The strain along [0001] under uniaxial stress that gives Si5Ge3Sn2 (R3m) a chosen volume per atom

The question here is at which strain along [0001] under uniaxial stress the volume per atom of Si5Ge3Sn2 (R3m) reaches 22.86 Å³, within 0.03 Å³. It is answered with LDA calculations in CP2K. Calculations for this entry are available only at -2.4, -1.2, 0, +1.2 and +2.4 %.

The first run, at 0 %, gives 22.69 Å³.
Given that stretching a crystal usually gives it more volume, a result that is too low calls for a move toward +1.2 %. The run there gives 22.86 Å³.
With this the result falls inside the tolerance, so no further runs are needed.